The aim is to find, among 11 crystals that contain antimony, one whose estimated Vickers hardness is 2.90 GPa within 0.07 GPa. Candidates are done one at a time, with MACE-MPA-0 in MACE.

The table below gives the volume per atom of each candidate, taken from earlier calculations.

\begin{tabular}{lr}
\hline
candidate & volume per atom (Å³) \\
\hline
GaIn4Sb3As2 (R3m) & 32.28 \\
Ga3In5Sb4P4 (Pm) & 28.82 \\
Al2In2SbAs2P (P1) & 26.92 \\
In3SbP2 (P3m1) & 29.60 \\
AlGaSbP (P3m1) & 25.13 \\
AlGa2Sb2As (Cm) & 27.74 \\
In7Sb3P4 (R3m) & 30.44 \\
Al2Ga2Sb3P (Amm2) & 27.34 \\
Al2In4B2SbAs7 (Amm2) & 24.51 \\
Al2Ga4SbAs2P3 (Cm) & 23.16 \\
AlGa4Sb3As2 (Imm2) & 27.19 \\
\hline
\end{tabular}

The candidates are crystals that contain antimony. In earlier results for such crystals, a larger volume per atom mostly went with a lower estimated Vickers hardness. This rule guides the search. The search starts with Al2In2SbAs2P. The result is 4.00 GPa. The value is too high. So the next pick is In7Sb3P4, whose volume per atom is larger, at 30.44 Å³. It gives 2.89 GPa. This crystal is the one sought. No further candidates need checking.